Among 14 crystals that contain aluminium, which has an effective hole mass of 0.32 mₑ, within 0.01 mₑ? To find out, we calculated the effective hole mass of one candidate at a time with HSE06 in the unnamed code. All structures were taken from an earlier relaxation with r2SCAN.

The following table lists the band gap of each candidate, taken from earlier calculations.

```
candidate,structure,band gap (eV)
Al6SbAs3P2,P3m1,1.13
Al5AsP3N,R3m,0.71
AlGaSbP,P3m1,0.88
AlGa2InSb4,P3m1,0.59
AlAs,wurtzite,2.39
Al6As5N,P31m,1.56
AlGa2Sb2As,Imm2,1.29
AlGa2In2Sb5,I-4m2,0.72
Al4CdAs4Te,R3m,1.43
AlN,wurtzite,5.60
AlGaSbAs,P3m1,0.37
AlGa2AsP2,Imm2,2.16
Al4CdAs4Se,R3m,2.25
AlGa2In2N5,I-4m2,1.97
```

Earlier results for crystals that contain aluminium show that those with a larger band gap mostly have a larger effective hole mass. We use this to guide the choice of candidates.

The first candidate is AlGaSbAs, whose effective hole mass comes out as 0.17 mₑ.

This is below the target, so we turned to Al6As5N, whose band gap of 1.56 eV is larger. Its result is 0.32 mₑ.

This crystal satisfies the target of 0.32 mₑ, which ends the search.